Task: among 11 scandium-doped crystals that contain oxygen, find one with a change in volume per atom of -1.362 % ± 0.080 %. Each candidate is calculated separately with PBE in VASP 6.6.1. Earlier calculations give the following distances to the site's neighbours for the candidates.

```
candidate  crystal structure                      defect  mean distance to neighbours (Å)
Y2O3                    Ia-3  Sc-doped, cell of 40 atoms                             2.18
AlInO3                   R32  Sc-doped, cell of 40 atoms                             2.14
HfO2                I4_1/amd  Sc-doped, cell of 30 atoms                             2.12
HfWO4                   Cmmm  Sc-doped, cell of 24 atoms                             2.14
YAlO3                   Imma  Sc-doped, cell of 40 atoms                             2.19
Zr3HfO8                 Pmm2  Sc-doped, cell of 24 atoms                             2.10
LaYO3                  P-3m1  Sc-doped, cell of 30 atoms                             2.51
HfZn2O4               spinel  Sc-doped, cell of 28 atoms                             2.01
YTaO4                   C2/c  Sc-doped, cell of 24 atoms                             2.30
MgAlInO4                 R3m  Sc-doped, cell of 28 atoms                             2.01
HfSiO4              I4_1/amd  Sc-doped, cell of 36 atoms                             2.24
```

In earlier results for scandium-doped crystals that contain oxygen, distances to the site's neighbours and changes in volume per atom mostly move in opposite directions: a larger distance to the site's neighbours, a smaller change in volume per atom. The selection follows this trend.

1. Sc-doped MgAlInO4 comes first and gives 2.988 %.
2. Too high, so next comes a crystal with a larger distance to the site's neighbours: Sc-doped LaYO3, at 2.51 Å. It gives -1.315 %.

That is the crystal sought. Search complete after two runs.